# Finding a target band gap among crystals of space group F-43m

This entry follows a search among 13 crystals of space group F-43m for a band gap of 1.008 eV, to within 0.100 eV. Each candidate was calculated in turn with r2SCAN in GPAW. Structures were relaxed with PBEsol first, and the properties were then calculated on those fixed structures with a different method. For each candidate the mean atomic mass is already known. It is listed here.

| candidate | mean atomic mass (u) |
|---|---|
| Li5SbO | 24.6 |
| Li5AsO | 17.9 |
| AlCoCuIr | 85.4 |
| BaSrFeCuO6 | 44.0 |
| MnCr4FeS8 | 41.1 |
| Al4FeHgSe8 | 71.2 |
| Li5PO | 11.7 |
| Li5BiO | 37.1 |
| BaNaSrClO6 | 37.9 |
| CsRbSnCl6 | 61.1 |
| CsRbGeI6 | 116.9 |
| Al2SbAs | 62.7 |
| Si5GeN8 | 23.2 |

For crystals of space group F-43m, previous calculations suggest a simple rule: where the mean atomic mass is higher, the band gap is mostly smaller. The next candidate is picked accordingly.

The first candidate is AlCoCuIr, whose band gap comes out at 0.000 eV. Below the target, so the search turns to a lower mean atomic mass. For CsRbSnCl6, with a mean atomic mass of 61.1 u, the result is 3.088 eV. A straight line through the last two results puts the target at a mean atomic mass of about 77.5 u. Of the crystals left, Al4FeHgSe8 comes nearest (71.2 u), and it gives 0.000 eV. A linear estimate from the last two results points to a mean atomic mass near 67.9 u. The closest remaining candidate is Al2SbAs, at 62.7 u, which yields 0.950 eV. The search is finished: this is the crystal that was sought, found after four runs.